**Maximum gap near the Fermi level of SiGe2 (C2/m) as a function of share of Si replaced by Al**

The runs below seek the share of Si replaced by Al at which SiGe2 (C2/m) has a maximum gap near the Fermi level of 0.29 eV, within 0.01 eV. All of them were carried out with PBE in CP2K 2026.2. Structural relaxation was done in a separate, earlier step with PBEsol, and the values here were computed on the resulting structures. Because runs are possible only at 0, 8.33, 12.5 and 25 %, any setting outside this list lies beyond what the data set can address.

The first run, at 25 %, gives 0.22 eV. The search began at one end of the settings, where the result turned out too low. Only one direction was left open after that, and the following run, at 12.5 %, gave 0.29 eV. This is within the tolerance of the target, so the search ended here after two runs.